We search 10 crystals that contain scandium for one with a band gap of 1.655 eV within 0.100 eV, calculating band gap with PBE in GPAW for one candidate at a time. Known values of mean atomic mass for all candidates are as follows.

| candidate | mean atomic mass (u) |
|---|---|
| LaLuSc2O6 (P-3m1) | 49.98 |
| Y4ScInN6 (Cm) | 49.95 |
| ScCuSe2 (I-42d) | 66.61 |
| ScHfAlGa (Imma) | 80.04 |
| Sc2BeP2Se (P-6m2) | 39.97 |
| ScF3 (R-3c) | 25.49 |
| ScMnAu2O4 (P-3m1) | 69.73 |
| ScInO3 (R-3) | 41.55 |
| Y3ScRh4 (Im-3m) | 90.41 |
| Cs2ScInBrCl5 (I4mm) | 68.28 |

Candidates are ordered using a trend found earlier for crystals that contain scandium, in which a higher mean atomic mass mostly goes with a smaller band gap.

Initial candidate: ScF3, with 5.895 eV. Since the result is too high, the next candidate has a higher mean atomic mass. ScMnAu2O4, with 69.73 u, gives 0.000 eV. Assuming a straight line through the last two results, the target lies at a mean atomic mass of about 57.31 u. LaLuSc2O6 (49.98 u) is closest and yields 3.130 eV. A linear estimate in mean atomic mass gives about 59.29 u. The best match left is ScCuSe2 (66.61 u), with 1.119 eV. The search concludes with a negative result. From the values obtained and the guiding rule, the mean atomic mass of the sought crystal is bounded by 49.98 u and 66.61 u. No untried candidate falls between these bounds. The closest result, 1.119 eV, was obtained for ScCuSe2, after four runs in total.